Which of 9 crystals of space group R3 that contain oxygen has a bulk modulus of 140.37 GPa, within 2.00 GPa, is determined by calculating the bulk modulus of one candidate at a time with MACE-MPA-0 in MACE. Earlier calculations give the following values of mean nearest-neighbour distance for the candidates.

```
candidate       mean nearest-neighbour distance (Å)
Mg2Zn2Ge3SnO12                                 1.95
ZnCuPb2O6                                      2.08
TiAl3O6                                        1.89
ZnIn2SnO6                                      2.08
GaCuSiSnO6                                     1.89
LaY2ScO6                                       2.20
LiAgBi2O6                                      2.14
SrAl2SnO6                                      1.97
Hf2ZnCdO6                                      2.08
```

Within crystals of space group R3 that contain oxygen, earlier results associate a larger mean nearest-neighbour distance mostly with a lower bulk modulus, which guides the choice.

SrAl2SnO6 is calculated first. Its bulk modulus is 153.25 GPa. The result is too high. The next candidate therefore has a larger mean nearest-neighbour distance: ZnIn2SnO6, at 2.08 Å, which gives 139.87 GPa. This lies within the tolerance, which identifies this crystal as the one sought.